The aim is to find, among 15 crystals that contain sulfur, one with a band gap of 2.12 eV, within 0.06 eV. We calculate the band gap for one candidate at a time with PBE0@PBE in GPAW. All geometries were relaxed with PBEsol first, and the values here were calculated on those. For each candidate, the mean atomic mass is already available:

| candidate | structure | mean atomic mass (u) |
|---|---|---|
| MgZn4Hg3S8 | Pm | 71.5 |
| Au3PS3 | R3c | 102.6 |
| CdGePbS4 | I-4 | 74.4 |
| Rb2Pt3S4 | Fmmm | 98.3 |
| BeCdSeS | R3m | 58.1 |
| LiIn2AgS4 | I-4 | 59.1 |
| Cd3Se2S | I-4m2 | 87.9 |
| Cd4Te3S | P-43m | 108.1 |
| NaInS2 | Pna2_1 | 50.5 |
| Ba4TeS3 | Pm-3m | 96.6 |
| Zn6SeS5 | P-4m2 | 52.6 |
| Zn5CdS6 | P3m1 | 52.6 |
| MgCdS2 | P3m1 | 50.2 |
| Mg2Zn2SeS3 | P3m1 | 44.3 |
| K2Hg3Si2S8 | C2 | 66.2 |

The choice is guided by earlier results for crystals that contain sulfur, where the band gap is mostly smaller when the mean atomic mass is higher.

The search begins with Cd3Se2S, at 2.25 eV.

Since that is too high, we pick Ba4TeS3, whose mean atomic mass is higher at 96.6 u. Its result is 3.31 eV.

Against the rule of thumb, Ba4TeS3 moved the result away from the target. The mean atomic mass clearly isn't the whole story, so the search goes on. Since that is too high, we pick Cd4Te3S, whose mean atomic mass is higher at 108.1 u. Its result is 2.09 eV.

That fits, so the search stops with this crystal.